Sought here is the biaxial strain in the (0001) plane at which AlIn3As4 (R3m) attains an in-plane stress of 0.82 GPa, within 0.20 GPa, as calculated with PBEsol in SIESTA 5.4.2. At present, runs can be set up at -1.5, -0.75, +0.75 and +1.5 % only.

Starting at +1.5 %, the calculation yields 1.75 GPa.
It is known that more stretching needs more tensile stress. As the current value is too high, the next setting is +0.75 %, and it gives 0.89 GPa.
That is close enough to 0.82 GPa, so the search stops after two runs.